**Which of the crystals of space group P4mm reaches a given band gap**

The runs below search 8 crystals of space group P4mm for one whose band gap is 3.307 eV, allowing 0.090 eV either way. Each run covers one candidate and uses HSE06 in VASP. Structural relaxation was done beforehand with LDA, and the values here were calculated on those structures.

The search uses the mean atomic mass of each candidate, already known and given in this table.

| candidate | mean atomic mass (u) |
|---|---|
| PbTiO3 | 61 |
| Na2Au2TeSe | 108 |
| ZrTiSn2O6 | 47 |
| HfTiPb2O6 | 74 |
| SrTiO3 | 37 |
| Na2Cu2TeSe | 63 |
| Ba2SrTi3O9 | 43 |
| NaTi2BiO6 | 42 |

Among crystals of space group P4mm, earlier results suggest that the band gap mostly falls as the mean atomic mass rises. The search uses this to choose the next candidate. PbTiO3 is calculated first, with a result of 2.754 eV. To bring the result up, the search picks a crystal with a lower mean atomic mass: ZrTiSn2O6 (47 u). It gives 1.994 eV. ZrTiSn2O6 did not follow the rule of thumb: its result lies further from the target. The mean atomic mass is therefore not all that matters. The search goes on. To bring the result up, the search picks a crystal with a lower mean atomic mass: NaTi2BiO6 (42 u). It gives 3.745 eV. By a linear estimate from the last two results, the target corresponds to a mean atomic mass near 43 u. The closest remaining candidate is Ba2SrTi3O9 (43 u), which yields 3.325 eV. This crystal fits the search, and no further candidates are needed.